Aim: find which of 12 films with (001) faces that contain tin reaches a work function of 4.051 eV, give or take 0.020 eV. Method PBEsol, program unnamed, one crystal at a time.

For each candidate the mean nearest-neighbour distance is already known from earlier calculations, as follows.

| candidate | crystal structure | film | mean nearest-neighbour distance (Å) |
|---|---|---|---|
| Th2SnSb(001) | – | 13 Å, Sn at the surface | 3.119 |
| InCu2Ag2Sn(001) | – | 13 Å, In at the surface | 2.684 |
| AlSn2Bi3(001) | – | 10 Å, Al at the surface | 2.917 |
| CuAgSn(001) | I4/mmm | 19.9 Å | 2.667 |
| Sn4S5(001) | I4/m | 8.3 Å | 2.658 |
| Ni3Sn2Sb2(001) | C2/m | 10.2 Å | 2.542 |
| NiSn(001) | Pnma | 8.7 Å | 2.520 |
| AuSn2(001) | Pbca | 11.8 Å | 2.704 |
| GaSn2Bi3(001) | – | 10 Å, Ga at the surface | 2.948 |
| PtSn4(001) | Ccce | 9.6 Å | 2.685 |
| ZnSn2Bi3(001) | – | 10 Å, Zn at the surface | 2.996 |
| AuSn4(001) | Ccce | 6.5 Å | 2.697 |

My choice follows earlier results for films with (001) faces that contain tin, in which a larger mean nearest-neighbour distance mostly came with a smaller work function. Run 1 is Sn4S5(001), giving 4.627 eV. Since the value is too high, I pick Th2SnSb(001), whose mean nearest-neighbour distance is larger at 3.119 Å. Result: 3.974 eV. Drawing a straight line through the last two points, I expect the target near a mean nearest-neighbour distance of 3.065 Å. I take ZnSn2Bi3(001) (2.996 Å) and get 4.047 eV. This crystal meets the target of 4.051 eV, and the search is over.